At what pressure does the lattice parameter a of PbTiO3 (cubic perovskite) come to 3.83 Å, within 0.01 Å? To answer this, we ran calculations with PBEsol in SIESTA 5.4.2 at a sequence of settings. Our runs are restricted to 0, 4, 8, 12 and 16 GPa, which means any answer must come from among these points.

Our starting point was 4 GPa, where the calculation gave 3.90 Å.

Since pressure usually shortens the lattice parameters, and the value found so far was too high, the search shifted to 8 GPa, where the result was 3.88 Å.

A linear estimate from the latest two points places the target at roughly 18.0 GPa, and the run at the nearest setting, 16 GPa, returned 3.84 Å.

Since this is within the tolerance, the search was complete.